The question is at which biaxial strain in the (001) plane the density of ZnPdRuPb (P4mm) reaches 12.263 g/cm³, within 0.020 g/cm³. We answer it with r2SCAN+rVV10 calculations in the unnamed plane-wave code. The set of possible runs is limited to -1.6, -0.8, 0, +0.8 and +1.6 %.

So first we try -0.8 %. That gives 12.453 g/cm³. The value so far is too high. We know that stretching a crystal usually lowers its density, so the next setting should lie on the side that corrects this. That points to 0 %, which gives 12.360 g/cm³. If we draw a straight line through the last two runs, it reaches the target at about +0.83 %. The nearest setting we can use is +0.8 %, and that gives 12.265 g/cm³. This result is within the tolerance, which ends the search.